Goal: find the biaxial strain in the (001) plane at which BaMnSb2 (I4/mmm) has a maximum atomic spin moment of 3.648 μB, within 0.004 μB. We use LDA calculations in SIESTA. Before these calculations, all structures had been relaxed with PBEsol. The data set covers 0, +1, +2 and +3 % and no other settings.

We start at +1 %. This gives 3.596 μB. The result is below the target. A second run at 0 % shows the direction. It gives 3.565 μB. A straight line through the last two runs reaches the target at about +2.7 %. The nearest available setting is +3 %. It gives 3.650 μB. This is within the tolerance. The search ends here.